### Screening crystals that contain selenium for a target density

Using PBE+D3(BJ) in the unnamed code, candidates from 8 crystals that contain selenium are calculated one after another until one has a density of 4.5 g/cm³, within 0.2 g/cm³.

The mean atomic mass of each candidate is already known:

| candidate | mean atomic mass (u) |
|---|---|
| Ga4SeS3 (Pmn2_1) | 56.8 |
| WSe2 (Cm) | 113.9 |
| AlSe4 (P4/mmm) | 68.6 |
| NaSe4 (Pmmm) | 67.8 |
| Cs2Ga2Se5 (C2/c) | 88.9 |
| PtSe2 (CdI2 type) | 117.7 |
| WSe2 (P1) | 113.9 |
| Sn5Se6S4 (P1) | 79.7 |

Among crystals that contain selenium, a higher mean atomic mass has mostly gone with a higher density in earlier results, and the choice follows this. Calculated first, WSe2 (Cm) has a density of 8.7 g/cm³. Above the target. A lower mean atomic mass is tried with AlSe4 (68.6 u), which gives 5.0 g/cm³. Joining the last two results by a straight line points to a mean atomic mass of about 62.5 u. Among the rest, NaSe4, at 67.8 u, is closest. Its result is 4.6 g/cm³. This is the crystal that was sought, and the search ends.